## Picking a crystal by its mean nearest-neighbour distance from among crystals of space group C2/m

Which of 13 crystals of space group C2/m has a mean nearest-neighbour distance of 3.12 Å, within 0.01 Å? I calculated the mean nearest-neighbour distance with PBE+D3(BJ) in GPAW 26.7.0, one candidate at a time.

For every candidate, the mean atomic mass is already known:

<table>
<tr><th>candidate</th><th>mean atomic mass (u)</th></tr>
<tr><td>AlCl3</td><td>33.33</td></tr>
<tr><td>As2Te2S</td><td>87.42</td></tr>
<tr><td>InSe</td><td>96.90</td></tr>
<tr><td>Mo2Se3S</td><td>76.81</td></tr>
<tr><td>ScNbSe2S2</td><td>59.99</td></tr>
<tr><td>GaSe</td><td>74.35</td></tr>
<tr><td>TaWS4</td><td>82.17</td></tr>
<tr><td>MoSeS</td><td>68.99</td></tr>
<tr><td>NiPtO4</td><td>52.96</td></tr>
<tr><td>Te</td><td>127.60</td></tr>
<tr><td>Hf2VS6</td><td>66.70</td></tr>
<tr><td>As2Se3</td><td>77.35</td></tr>
<tr><td>GeP</td><td>51.80</td></tr>
</table>

Earlier results for crystals of space group C2/m show that those with a higher mean atomic mass mostly have a larger mean nearest-neighbour distance, and I used this to guide my choice. I started with GaSe, which gives 2.49 Å. That is too low, so next comes a crystal with a higher mean atomic mass: Te, with 127.60 u. It gives 3.12 Å. That meets the target of 3.12 Å, so this crystal is the one.